# A target isotopically pure lattice thermal conductivity at 300 K among crystals of space group R-3m

Using UPET with PET-OMAD-S, isotopically pure lattice thermal conductivity at 300 K is calculated candidate by candidate to find which of 11 crystals of space group R-3m reaches 1.72 W/(m K) within 0.40 W/(m K). The table below lists the Debye temperature of each candidate, known from earlier calculations.

| candidate | elastic Debye temperature (K) |
|---|---|
| ScAl2GaN4 | 889 |
| Sc2AlIn2N5 | 631 |
| InAlN2 | 666 |
| Sc2GaIn2N5 | 541 |
| NaInS2 | 324 |
| ScAl2InN4 | 768 |
| RbScS2 | 351 |
| K4HgP2 | 170 |
| YTlTe2 | 177 |
| NaTlO2 | 308 |
| Ca2AsI | 237 |

The choice of candidates relies on a trend from earlier results for crystals of space group R-3m: a higher Debye temperature mostly goes with a higher isotopically pure lattice thermal conductivity at 300 K.

We begin with NaTlO2, obtaining 4.66 W/(m K).

Since the value is too high, K4HgP2 is tried next, having a lower Debye temperature of 170 K. It yields 0.93 W/(m K).

From a straight line through the two latest points, the target lies near a Debye temperature of 199 K. We calculate YTlTe2, at 177 K, and obtain 1.14 W/(m K).

Since the value is too low, Ca2AsI is tried next, having a higher Debye temperature of 237 K. It yields 1.78 W/(m K).

This crystal is the one sought, and the search ends after four runs.